SiGe3 (P-4m2): finding the biaxial strain in the (001) plane that gives a chosen in-plane stress

This section determines the biaxial strain in the (001) plane at which SiGe3 (P-4m2) attains an in-plane stress of -4.471 GPa, with a tolerance of 0.400 GPa. All runs use PBE in CP2K. Runs are possible at -3, -1.5, +1.5 and +3 % and at no other setting.

The search starts at +1.5 %, where the value is 1.838 GPa. The value so far is too high. It is known that more stretching needs more tensile stress. The next setting is therefore -3 %, on the side this points to. It gives -4.408 GPa. This value is close enough to the target of -4.471 GPa. No further run is needed.